Target: a density of states near the Fermi level of 0.707 states/eV per atom, within 0.040 states/eV per atom, among 12 films that contain iridium. Each candidate is calculated in turn with PBEsol in VASP 6.6.1.

Earlier calculations provide the mean nearest-neighbour distances below for the candidates.

| candidate | crystal structure | film | mean nearest-neighbour distance (Å) |
|---|---|---|---|
| IrMo(001) | Pmma | 9.6 Å | 2.67 |
| IrRuO4(100) | P-42_1m | 8.9 Å | 1.93 |
| IrWO5(010) | Amm2 | 3.9 Å | 1.87 |
| ZrTaIr2Si2(100) | Pmn2_1 | 3.9 Å | 2.48 |
| CuIr2(101) | I4/mcm | 7.1 Å | 2.49 |
| IrRu3(100) | Imm2 | 6.7 Å | 2.57 |
| AlCoCuIr(110) | – | 8 Å, Co at the surface | 2.47 |
| NiPd2IrGe2(001) | P-4m2 | 6.4 Å | 2.54 |
| AlIr2Si2(10-10) | P-3m1 | 10.7 Å | 2.38 |
| PdIrGe(100) | P4/nmm | 5.8 Å | 2.46 |
| IrRu(11-20) | WC type | 9.5 Å | 2.59 |
| IrRuSi4(11-20) | R-3m | 3.8 Å | 2.35 |

For films that contain iridium, earlier results show mean nearest-neighbour distances and densities of states near the Fermi level rising together in most cases, and the choice of candidates follows this.

1. The search begins with IrRu3(100), at 1.302 states/eV per atom.
2. The value is above the target. A candidate with a smaller mean nearest-neighbour distance, IrRuSi4(11-20) at 2.35 Å, gives 0.418 states/eV per atom.
3. Since the value falls short of the target, NiPd2IrGe2(001) follows, with a larger mean nearest-neighbour distance (2.54 Å) and a result of 0.707 states/eV per atom.

This is within tolerance of the target, 0.707 states/eV per atom, so this crystal is the one sought. The search took three runs.